The task is to find the strain along [11-20] under uniaxial stress that brings the mean nearest-neighbour distance of ZrNb5CN5 (P3m1) to 2.183 Å, within 0.001 Å, using PBEsol in VASP 6.6.1. Before guessing, remember that the setting can only be 0, +1, +2 and +3 %, because those are the runs we are able to do.

The first run, at 0 %, gives 2.188 Å. Look at where we started: an end of the range, and the value was already too high. Only one direction is left, so we go to +1 %, which gives 2.186 Å. That went the right way but not far enough, so we go on to +2 %, which gives 2.183 Å. Close enough to 2.183 Å, and the search ends after three runs.

All the runs just described are collected below, in the order they were carried out.

| strain (%) | mean nearest-neighbour distance (Å) |
|---|---|
| 0 | 2.188 |
| 1 | 2.186 |
| 2 | 2.183 |